Task: find which of 13 crystals of three elements has a minimum direct gap of 2.0 eV, within 0.1 eV. The minimum direct gap is calculated for one candidate at a time with r2SCAN in VASP 6.6.1. The crystal structures were relaxed with PBE beforehand.

For guidance, the mean atomic mass of each candidate is known and tabulated here.

| candidate | structure | mean atomic mass (u) |
|---|---|---|
| Hf3Ge3N8 | Pm | 62 |
| La5YO9 | P3m1 | 62 |
| La3YO6 | P3m1 | 60 |
| KBiO3 | R-3c | 59 |
| Cu3BiS3 | P2_12_12_1 | 71 |
| Pb2TeS | R-3m | 144 |
| Mg3Zn5O8 | Pm | 33 |
| YAlO3 | cubic perovskite | 33 |
| CsNbO3 | cubic perovskite | 55 |
| Zn6SeS5 | P3m1 | 53 |
| Na2SO4 | Fddd | 20 |
| Li3VO4 | Pmn2_1 | 17 |
| HfSi5C6 | Pm | 33 |

Among crystals of three elements, a higher mean atomic mass has mostly gone with a smaller minimum direct gap in earlier results, and the search uses this to choose the next candidate. The search begins with Pb2TeS, for which the result is 1.0 eV. The value falls short of the target. Next is Cu3BiS3, which has a lower mean atomic mass (71 u). Result: 0.8 eV. Contrary to the guiding rule, Cu3BiS3 is further from the target. Other factors besides mean atomic mass are involved, and the search goes on. Since the result is below target, Zn6SeS5 is chosen for its lower mean atomic mass of 53 u. It gives 2.0 eV. The value agrees with 2.0 eV within tolerance, which identifies this crystal as the one being searched for.